# Screening of crystals of space group I-4m2 by isotopically pure lattice thermal conductivity at 300 K

The aim is to identify which of 9 crystals of space group I-4m2 has an isotopically pure lattice thermal conductivity at 300 K of 4.21 W/(m K) within 1.00 W/(m K). Candidates are calculated one after another with PET-OMAD-S+D3(BJ) in UPET. For all candidates, the mean atomic mass is available in advance, as listed below.

| candidate | mean atomic mass (u) |
|---|---|
| ZnCd2S3 | 64.40 |
| Al2GaSb2As | 73.69 |
| ZnCd2Te3 | 112.17 |
| ZnCd2Se3 | 87.85 |
| TiGeO4 | 30.75 |
| Al2GaAs3 | 58.08 |
| Al2InSb2As | 81.20 |
| Al2BAs3 | 48.26 |
| Al2InAs3 | 65.59 |

The choice of candidates is guided by earlier results for crystals of space group I-4m2, in which a higher mean atomic mass mostly goes with a lower isotopically pure lattice thermal conductivity at 300 K. The calculation of Al2GaAs3 is carried out first and gives 33.75 W/(m K). This result is above the target, so a crystal with a higher mean atomic mass is taken next: ZnCd2Te3, whose mean atomic mass is 112.17 u. It gives 4.20 W/(m K). This is within the tolerance around the target of 4.21 W/(m K), so this crystal is the one sought. The search is ended after two runs.